Searching crystals that contain ruthenium for a chosen formation energy

Among 12 crystals that contain ruthenium, we search for one whose formation energy equals −1.41 eV/atom to within 0.08 eV/atom. Each candidate is calculated in turn with vdW-DF-C09 in SIESTA.

Each candidate's volume per atom is known from earlier calculations. These values are shown below.

| candidate | structure | volume per atom (Å³) |
|---|---|---|
| NiRu3Si8 | Pm-3m | 14.75 |
| Pt2RuTe6 | C2/m | 24.85 |
| CoNiRu2Si8 | R3m | 14.06 |
| RuBiO3 | R3c | 12.01 |
| Sr2HfRuO6 | C2/m | 12.79 |
| Al8CoRh2IrRu4 | Cmmm | 13.20 |
| CoPdRu2Si8 | R3m | 14.74 |
| Al8CoNiRh2Ru4 | Cmmm | 13.01 |
| TaAlRu2 | P4/mmm | 14.55 |
| Ir3Ru | Imm2 | 13.98 |
| Al3RhRu2 | P4/mmm | 13.38 |
| SrRuO3 | Cmcm | 11.97 |

Earlier results for crystals that contain ruthenium show that those with a larger volume per atom mostly have a higher formation energy. This trend guides the choice among the candidates.

For Al8CoRh2IrRu4, the first candidate, the calculated formation energy is −0.78 eV/atom.

As the value is too high, the next candidate should have a smaller volume per atom. For RuBiO3, with 12.01 Å³, the calculation gives −1.19 eV/atom.

From a linear estimate based on the last two results, the target should lie at a volume per atom near 11.37 Å³. The nearest remaining candidate, SrRuO3 at 11.97 Å³, gives −2.12 eV/atom.

After three runs, the search closes without finding the crystal it was looking for. Judging from the results and the guiding rule, that crystal should have a volume per atom somewhere between 11.97 Å³ and 12.01 Å³, yet no remaining candidate lies in this interval. The nearest value obtained was −1.19 eV/atom, for RuBiO3.